Biaxial strain in the (0001) plane required for a target volume per atom of NaSbO3 (R-3)

Calculations with PET-OMat-S in UPET determine the biaxial strain in the (0001) plane at which the volume per atom of NaSbO3 (R-3) comes to 13.410 Å³, within 0.020 Å³. The choice of setting is restricted to -1, -0.5, 0, +0.5 and +1 %.

Starting at 0 % gives 13.596 Å³. Because stretching a crystal usually gives it more volume, a value that is too high calls for a move to -0.5 %. That setting gives 13.499 Å³. By a straight line through the last two results, the target lies at about -0.96 %. Run at the nearest setting, -1 %: 13.402 Å³. The target of 13.410 Å³ is met at -1 % with 13.402 Å³, after three runs.